Screening crystals that contain sulfur for a chosen effective hole mass

I looked for a crystal among 12 crystals that contain sulfur whose effective hole mass is 2.211 mₑ to within 0.080 mₑ, computing one at a time with TPSS in VASP 6.6.1.

Here are the candidates with their minimum direct gap, taken from earlier calculations:

| candidate | minimum direct gap (eV) |
|---|---|
| MgCd2Se2S (P3m1) | 1.1 |
| Mg2HgSeS2 (P3m1) | 0.8 |
| Pb2SeS (P3m1) | 1.3 |
| Hf2SN2 (P-3m1) | 2.0 |
| MgPb2Se2S (P3m1) | 0.8 |
| FeS2 (Pnnm) | 1.4 |
| PbSO3 (P2_1/m) | 3.4 |
| ScTlS2 (P6_3/mmc) | 1.8 |
| IrHS2 (R3m) | 1.7 |
| Al2TeS2 (I4_1md) | 3.0 |
| HfS2 (Pca2_1) | 1.5 |
| In2TeS2 (I4_1md) | 1.7 |

The choice uses a trend from earlier results for crystals that contain sulfur: where the minimum direct gap is larger, the effective hole mass is mostly larger too. First candidate MgCd2Se2S, result 0.544 mₑ. As the value fell short of the target, PbSO3, whose minimum direct gap is larger at 3.4 eV, was calculated next and gave 2.256 mₑ. This crystal fits, so the search stops.